Calculations with r2SCAN+D3(BJ) in VASP serve to determine the biaxial strain in the (0001) plane at which HfSn4Se10 (P-3m1) reaches an in-plane stress of −1.411 GPa, within 0.100 GPa. Calculations can be carried out only at the following settings: -1, -0.5, +0.5 and +1 %.

The search starts at −0.5 %, which gives −0.701 GPa. It is known that more stretching needs more tensile stress. With the current value too high, the search moves to −1 %, and the run returns −1.427 GPa. Here the result falls within the tolerance, which concludes the search.